Using VASP 6.6.1 with PBEsol, runs at several values of the pressure are made until the lattice parameter c of TaVN2 (P3m1) is within 0.0005 Å of 5.7162 Å. Runs are available only at the following settings: 0, 1.5, 3 and 4.5 GPa.

The first run, at 0 GPa, gives 5.7273 Å.

Going to 3 GPa is the natural next step, because the value is too high and pressure usually shortens the lattice parameters. The run at 3 GPa gives 5.7200 Å.

The last two runs, joined by a straight line, give an estimate of about 4.6 GPa. The next run therefore goes to 4.5 GPa, the nearest available setting, giving 5.7163 Å.

That is within the tolerance, so the search ends here.

All runs from this section are collected below, in the order in which they were made.

```
pressure (GPa),c (Å)
0,5.7273
3,5.7200
4.5,5.7163
```